Searching crystals of four elements for a chosen shear modulus

Which of 13 crystals of four elements has a shear modulus of 71.6 GPa, within 5.0 GPa? We calculate the shear modulus for one candidate at a time with PET-MAD-S 1.6 in UPET. Each candidate's mean nearest-neighbour distance, taken from earlier calculations:

```
candidate    structure  mean nearest-neighbour distance (Å)
NaSr2AsI2        P-6m2                                3.186
Ti2Ta2CN3         Pmm2                                2.134
Ta2V3CN4            Cm                                2.091
Lu6ZnGeC2       P4/mmm                                2.514
TaNbCu6Te8       P-42m                                2.611
Na2MgZnAs2       P-4m2                                2.749
BaRh2AsP          I4mm                                2.576
Y2ScInN4          P2/m                                2.342
SrCaPBr         P4/mmm                                2.943
TiTa2CN2          Amm2                                2.059
In4SbAs2P          R3m                                2.631
Pd4Bi4Te3Se         R3                                2.752
Al3GaInP5          R3m                                2.381
```

Earlier results on crystals of four elements show mean nearest-neighbour distance and shear modulus moving in opposite directions in most cases. So a larger mean nearest-neighbour distance points to a lower shear modulus.

The first calculation, for SrCaPBr, gives a shear modulus of 33.7 GPa. Since the value is too low, the next candidate has a smaller mean nearest-neighbour distance. That is Pd4Bi4Te3Se, with 2.752 Å. Its result is 27.9 GPa. The result for Pd4Bi4Te3Se moved away from the target, against the rule of thumb. So mean nearest-neighbour distance is not all that counts. The search goes on. Since the value is too low, the next candidate has a smaller mean nearest-neighbour distance. That is BaRh2AsP, with 2.576 Å. Its result is 39.5 GPa. With a straight line through the last two results, we expect the target near a mean nearest-neighbour distance of 2.089 Å. We take Ta2V3CN4 (2.091 Å) and get 229.7 GPa. The last two results, joined by a straight line, point to a mean nearest-neighbour distance of about 2.494 Å. Nearest among the remaining crystals is Lu6ZnGeC2, with 2.514 Å. Its result is 70.4 GPa. That matches the target of 71.6 GPa. The search ends here.